Question: at which biaxial strain in the (100) plane does the density of Na6CdSn2 (C2/m) reach 3.21 g/cm³, within 0.01 g/cm³? Answered by calculations with r2SCAN in VASP. The admissible settings are -3, -2, -1 and 0 %, and no others.

First run, at 0 %: 3.12 g/cm³.

The value so far is too low. Since stretching a crystal usually lowers its density, the next setting is -2 %, on the side this indicates. It gives 3.21 g/cm³.

The result lies within the tolerance around the target 3.21 g/cm³. The search stops after two runs.